# Selecting from crystals that contain magnesium by transverse speed of sound

The task: find one of 12 crystals that contain magnesium whose transverse speed of sound is 1.670 km/s, within 0.090 km/s. We calculate candidates one by one with PET-OMat-S in UPET. We already know the mean atomic mass for each candidate:

| candidate | structure | mean atomic mass (u) |
|---|---|---|
| Mg3Hg | Cu3Au type | 68.38 |
| Mg8SiGe3 | Pm-3m | 36.70 |
| MgSiSbAs | I2_12_12_1 | 62.27 |
| MgZnCd2S4 | P3m1 | 55.34 |
| MgZnCd2Te2S2 | P1 | 79.23 |
| Mg3ZnGe2Sn2N8 | P1 | 39.56 |
| Mg2BeCd2Te5 | R3m | 92.04 |
| MgPbTeSe | P3m1 | 109.52 |
| MgAg3 | Cu3Au type | 86.98 |
| MgZn3Cd2O6 | P3m1 | 45.10 |
| MgCdSe2 | Pmc2_1 | 73.66 |
| MgCd4SeS4 | R3m | 68.12 |

Among crystals that contain magnesium, a higher mean atomic mass mostly goes with a lower transverse speed of sound, as earlier results show. This guides our next pick.

First we calculate MgPbTeSe. We get 0.716 km/s. Below the target. Next comes MgAg3, with a lower mean atomic mass of 86.98 u. It gives 1.797 km/s. A straight line through the last two results puts the target at a mean atomic mass of about 89.63 u. Mg2BeCd2Te5 comes nearest among those left, with 92.04 u. It gives 1.713 km/s. So this crystal is the one we want. The search ends.